### Tuning the volume per atom of Sr4CoCuN4 (C2/m) by biaxial strain in the (001) plane

Using UPET and PET-MAD-S 1.6, a series of runs was performed on Sr4CoCuN4 (C2/m) to locate the biaxial strain in the (001) plane at which its volume per atom equals 18.42 Å³ within 0.02 Å³. Calculations are available only at -0.5, 0, +0.5 and +1 %.

A first calculation at -0.5 % gives a value of 18.31 Å³.

So far the value is too low. It is known that stretching a crystal usually gives it more volume. The search therefore continues with 0 %, and the result is 18.42 Å³.

The tolerance is satisfied with this run, which concludes the search after two runs.